It is asked at which pressure the mean nearest-neighbour distance of W3Si4Ge2 (Cm) reaches 2.5906 Å, within 0.0010 Å. The question is answered by calculations with LDA in SIESTA 5.4.2. The settings open to calculation are restricted to 0, 2, 4 and 8 GPa.

At 4 GPa, the first run yields 2.5842 Å. Because the current result is too low and pressure usually brings the atoms closer together, the search proceeds to 0 GPa. The value found there is 2.5965 Å. A straight line drawn through the last two points meets the target at about 1.9 GPa. The next run is carried out at the nearest available setting, 2 GPa, with the result 2.5904 Å. This is within the tolerance, and the search ends.